Selection of a crystal with a target lattice parameter a from crystals with the antifluorite structure

To find which of 8 crystals with the antifluorite structure has a lattice parameter a of 6.532 Å within 0.070 Å, calculations with PBE in ABINIT were carried out candidate by candidate.

The mean atomic mass of each candidate is already known and is listed below.

| candidate | mean atomic mass (u) |
|---|---|
| Li2Te | 47.16 |
| K2S | 36.75 |
| Li2S | 15.31 |
| Li2Se | 30.95 |
| Li2O | 9.96 |
| K2Te | 68.60 |
| Al2W | 79.27 |
| Si2Sn | 58.29 |

The selection was guided by earlier results for crystals with the antifluorite structure, in which a higher mean atomic mass is mostly accompanied by a larger lattice parameter a.

First, Li2Se was calculated, yielding a lattice parameter a of 6.007 Å.

Too low a result led to the choice of a crystal with a higher mean atomic mass, namely Li2Te (47.16 u), which yielded 6.516 Å.

The search was accordingly concluded, this crystal being the one that was looked for.